The target is a density of 10.854 g/cm³ for TaVN2 (P-6m2), with a tolerance of 0.040 g/cm³. We vary the biaxial strain in the (0001) plane and calculate each setting with PBEsol in VASP. The choice is limited to -2, -1, 0, +1 and +2 %. Runs at other settings are not possible.

The first run, at 0 %, gives 11.244 g/cm³. The result so far is too high, and stretching a crystal usually lowers its density. On that basis the search continues with +2 %, which returns 10.876 g/cm³. This meets the target of 10.854 g/cm³ within the tolerance, so no further runs are needed.